At which biaxial strain in the (0001) plane does the mean nearest-neighbour distance of WMoSe4 (P-6m2) come to 2.5462 Å, within 0.0010 Å? We determine this with PBE+D3(BJ) in GPAW. Calculations are possible at 0, +1.2, +2.4 and +3.6 % and at no intermediate or further settings.

The first run, at 0 %, gives 2.5297 Å. The current result is too low. It is known that stretching a crystal usually moves its atoms apart. The search accordingly steps to +1.2 %, where the value becomes 2.5374 Å. A straight line through the last two runs reaches the target at about +2.6 %. The nearest available setting is +2.4 %, and it gives 2.5456 Å. This is close enough to the target of 2.5462 Å, which ends the search after three runs.